## Dependence of the density of CoNiPd (P3m1) on biaxial strain in the (11-20) plane

This section determines the biaxial strain in the (11-20) plane at which the density of CoNiPd (P3m1) reaches 10.19 g/cm³, within 0.03 g/cm³. The question is answered by calculations with EAM in LAMMPS. Calculations can be performed only at the following settings: -3, -1.5, 0, +1.5 and +3 %.

The search begins at 0 %, where the result is 9.88 g/cm³. The result so far is too low. The relation that stretching a crystal usually lowers its density determines the side on which the search continues, and the calculation at −3 % yields 10.17 g/cm³. The result is therefore close enough to the target of 10.19 g/cm³, and the search ends after two runs.